# A target density of states near the Fermi level among crystals of space group I4/mmm

The aim is a density of states near the Fermi level of 0.68 states/eV per atom (within 0.05 states/eV per atom) among 13 crystals of space group I4/mmm. LDA calculations in CP2K treat one candidate at a time. Before the present calculations, each structure was relaxed with PBEsol. Known values of mean atomic mass for all candidates are given in the following table.

```
candidate,mean atomic mass (u)
YMg2PO2,33.41
ZrCo2Si2,53.05
Fe4Co,56.46
TiGa3,64.26
Ti2AlCu,46.57
Ti2InCu,68.52
YSc2N3,36.81
Cr2Al,43.66
Mg2ScPO2,26.09
FeNi3,57.98
YNi2P2,53.65
CaCo2As2,61.56
Co2NiSi6,38.34
```

The choice of candidates relies on a trend from earlier results for crystals of space group I4/mmm: a higher mean atomic mass mostly goes with a higher density of states near the Fermi level.

First in line is Ti2InCu, with a density of states near the Fermi level of 1.23 states/eV per atom. A lower mean atomic mass is needed, and Ti2AlCu (46.57 u) is calculated next, returning 1.16 states/eV per atom. Since the value is too high, Mg2ScPO2 is tried next, having a lower mean atomic mass of 26.09 u. It yields 0.02 states/eV per atom. Linear estimation from the latest pair suggests a mean atomic mass near 37.95 u, so Co2NiSi6 (38.34 u) is next, yielding 0.24 states/eV per atom. A higher mean atomic mass is needed, and Cr2Al (43.66 u) is calculated next, returning 0.85 states/eV per atom. Combining the completed calculations with the search criterion places the mean atomic mass of the sought crystal between 38.34 u and 43.66 u. None of the untested candidates lies within this window. Among the crystals computed so far, Cr2Al came closest, with 0.85 states/eV per atom.